**Effect of biaxial strain in the (0001) plane on the density of Al2Ga3N5 (R3m)**

At which biaxial strain in the (0001) plane does the density of Al2Ga3N5 (R3m) equal 4.93 g/cm³, within 0.01 g/cm³? The question is answered by PET-OMat-S calculations in UPET. The setting can take only the values -0.75, 0, +0.75 and +1.5 %, and no others are available for calculation.

The search begins at 0 %, where the result is 4.89 g/cm³.

At this stage the result was too low. It is known that stretching a crystal usually lowers its density. Accordingly, the search moved to -0.75 %, where the calculated value was 4.95 g/cm³. The search ended without a matching setting. The results for -0.75 % and 0 %, adjacent among the available settings, bracket the target of 4.93 g/cm³, yet both lie outside the tolerance. The nearest result, 4.95 g/cm³, belongs to -0.75 %, and a straight line between the two results reaches the target at approximately -0.50 %.